Adjusting pressure to set the mean nearest-neighbour distance of YB6 (Pm-3m)

Target: a mean nearest-neighbour distance of 1.8037 Å (tolerance 0.0020 Å) for YB6 (Pm-3m), adjusted through the pressure. Method: PET-OMAD-S, UPET. The computed settings are restricted to 0, 2.5, 5, 7.5 and 10 GPa.

The first run, at 0 GPa, gives 1.8159 Å. The value obtained so far is too high, and pressure usually brings the atoms closer together. The search therefore moved to 5 GPa, where the result is 1.7933 Å. The last two results, connected by a straight line, meet the target at about 2.7 GPa. At 2.5 GPa, the closest available setting, the result is 1.8043 Å. 2.5 GPa yields 1.8043 Å and thus satisfies the target of 1.8037 Å. The search comprised three runs.